**Reaching a target lattice parameter a in CoCu (Cmmm) by adjusting the pressure**

For CoCu (Cmmm), the aim is a lattice parameter a of 2.5560 Å, within 0.0020 Å. The pressure is varied, and each setting is calculated with PBEsol in VASP 6.6.1. No settings other than 0, 5, 10 and 20 GPa can be run.

The first setting tried is 10 GPa. It gives 2.5804 Å. So far the value is too high. The relevant fact is that pressure usually shortens the lattice parameters. Accordingly, 20 GPa is tried next. Its result is 2.5555 Å. This lies within the tolerance of the target, and the search ends.